Data on TiCoGe (P-62m): biaxial strain in the (0001) plane and the resulting in-plane stress

The question is which biaxial strain in the (0001) plane gives TiCoGe (P-62m) an in-plane stress of -1.569 GPa, within 0.300 GPa. It is answered by calculations with PBE, carried out in VASP. Calculations are available only at the following settings: -1.5, -0.75, +0.75 and +1.5 %.

Starting at -1.5 %, the result is -3.662 GPa.

As the result to date is too low, and because more stretching needs more tensile stress, the search moves to -0.75 %. This gives -1.694 GPa. That is close enough to -1.569 GPa, and no further runs are made. In total two runs were needed.